At what pressure does the mean nearest-neighbour distance of Pb5Te4S (I4/mmm) reach 3.0854 Å within 0.0040 Å? Runs with PET-MAD-S 1.6 in UPET settle this. Calculations are available only at 0, 1.5, 3 and 4.5 GPa, so the answer must be chosen from these settings.

The search begins at 0 GPa with a value of 3.1410 Å.

Because pressure usually brings the atoms closer together, a value that is too high calls for a move to 3 GPa. That setting gives 3.0853 Å.

The target of 3.0854 Å is thereby reached within the tolerance, after two runs in total.